# A screen of films with (11-20) faces that contain silicon by surface energy

The question is which of 12 films with (11-20) faces that contain silicon has a surface energy of 1.36 J/m², within 0.06 J/m². To answer it, the surface energy is calculated with PBE in the unnamed plane-wave code, one candidate after the other.

For each candidate, the mean nearest-neighbour distance is already available from earlier calculations.

<table>
<tr><th>candidate</th><th>crystal structure</th><th>film</th><th>mean nearest-neighbour distance (Å)</th></tr>
<tr><td>Si3Ge2Sn2C3(11-20)</td><td>R3m</td><td>5.4 Å</td><td>1.993</td></tr>
<tr><td>ZnSiN2(11-20)</td><td>P3m1</td><td>7.7 Å</td><td>1.773</td></tr>
<tr><td>Al4SiC2(11-20)</td><td>R-3m</td><td>3.6 Å</td><td>2.003</td></tr>
<tr><td>LiSiGe(11-20)</td><td>R3m</td><td>5.8 Å</td><td>2.486</td></tr>
<tr><td>SrAl2GaSi(11-20)</td><td>P-3m1</td><td>4.2 Å</td><td>2.663</td></tr>
<tr><td>ZnSiSb2(11-20)</td><td>R3m</td><td>10.7 Å</td><td>2.579</td></tr>
<tr><td>VSiC2(11-20)</td><td>P3m1</td><td>6.3 Å</td><td>1.851</td></tr>
<tr><td>SiSnC2(11-20)</td><td>P6_3mc</td><td>8.4 Å</td><td>1.921</td></tr>
<tr><td>Si3Sn2Pb3(11-20)</td><td>P3m1</td><td>4.4 Å</td><td>2.638</td></tr>
<tr><td>CoPtSi4(11-20)</td><td>R-3m</td><td>5.9 Å</td><td>2.312</td></tr>
<tr><td>TiSiC2(11-20)</td><td>P3m1</td><td>6.4 Å</td><td>1.890</td></tr>
<tr><td>Si4Ge2SnC3(11-20)</td><td>R3m</td><td>3.5 Å</td><td>1.984</td></tr>
</table>

For films with (11-20) faces that contain silicon, earlier results suggest that the mean nearest-neighbour distance and the surface energy tend to move in opposite directions. Candidates with a larger mean nearest-neighbour distance are therefore expected to have a lower surface energy.

1. First in line is TiSiC2(11-20), with a calculated value of 1.93 J/m².
2. To bring the value down, the search moves to a larger mean nearest-neighbour distance. With 2.312 Å, CoPtSi4(11-20) is chosen, and it gives 1.37 J/m².

The result is close enough to 1.36 J/m², so this crystal is the one the search was looking for.